**Control of volume per atom in ScTaSb2Cl2 (P2/m) by pressure**

The task is to find the pressure at which ScTaSb2Cl2 (P2/m) has a volume per atom of 20.033 Å³, to within 0.100 Å³. Calculations with PBE+D3(BJ), run in the unnamed code, are used for this. For this question, the available settings are 0, 2, 4, 6 and 8 GPa only.

The first run, at 0 GPa, gives 22.974 Å³. Result so far: too high. Physical basis for the next step: pressure lowers the volume per atom. Next setting: 4 GPa, giving 21.212 Å³. The last two results, joined by a straight line, meet the target at about 6.7 GPa. At 6 GPa, the available setting closest to this, the result is 20.606 Å³. A straight line through the last two points puts the target near 7.9 GPa. We run at 8 GPa, the nearest available setting, and obtain 20.091 Å³. The result lies within the tolerance of the target value, and the search stops after four runs.